# PbClF (P4/nmm): electron affinity against thickness of a film with (100) faces

Which thickness of a film with (100) faces brings the electron affinity of PbClF (P4/nmm) to 2.49 eV, within 0.01 eV? HSE06 calculations in the unnamed plane-wave code give the answer. The structures were relaxed beforehand with PBEsol, a different method. Settings are limited to 4.1, 6.1, 8.1 and 10.2 Å.

Starting at 10.2 Å gives 2.41 eV.

The opening run took the outermost setting and fell short of the target. This leaves a single direction open. Moving to 8.1 Å gives 2.50 eV. That is close enough to the target of 2.49 eV, and the search stops after two runs.